We want to find the biaxial strain in the (001) plane at which CaF2 (fluorite) has a maximum zone-centre phonon frequency without LO shift of 358 cm⁻¹, give or take 2 cm⁻¹. To find it, we run PBEsol in VASP 6.6.1. We can only run the calculation at a fixed set of settings, namely -3, -2, -1 and 0 %.

At 0 %, the first calculation comes out at 319 cm⁻¹. So the opening run was at the edge of the range, and it gave too low a value. There is no room to go further out, which means every remaining candidate is on one side. We take -1 % next and get 332 cm⁻¹. If we draw a straight line through the last two runs, it reaches the target at about -3.0 %. The nearest setting we can use is -3 %, and that gives 359 cm⁻¹. So the result falls within the tolerance, and the search is finished after three runs.